Crystals that contain barium: looking for a given minimum direct gap

Using HSE03 in VASP, we calculate the minimum direct gap of candidates from a set of 15 crystals that contain barium, one at a time, until one lies within 0.100 eV of 2.177 eV. The crystal structures had been relaxed with PBE before these calculations. The following table gives the known mean atomic mass for each candidate.

```
candidate                  mean atomic mass (u)
BaTi2O5 (C2/m)                               39
BaSrTi2O6 (Pm)                               42
BaCu2Se2 (I4/mmm)                            84
BaSrTi2O6 (Fm-3m)                            42
BaZnAsF (P4/nmm)                             74
Ba2Sn (Pnma)                                131
BaMoGeO6 (P312)                              45
BaTiO3 (Amm2)                                47
BaCeO2F2 (R3m)                               58
BaSnO3 (cubic perovskite)                    61
Ba2TiSnO6 (Fm-3m)                            54
Ba2ZrTiO6 (Fm-3m)                            51
BaO2 (I4/mmm)                                56
BaTiO3 (R3m)                                 47
Ba2TiSnO6 (Pmm2)                             54
```

Earlier results for crystals that contain barium show that those with a higher mean atomic mass mostly have a smaller minimum direct gap. We use this to guide the choice.

The first candidate is Ba2Sn, and its minimum direct gap comes out as 0.226 eV. We are below the target. The next crystal, BaCu2Se2, has a lower mean atomic mass (84 u) and gives 1.089 eV. Too low. We pick BaSnO3, whose mean atomic mass is lower at 61 u, and obtain 2.163 eV. This crystal meets the target of 2.177 eV within the tolerance, so we stop after three runs.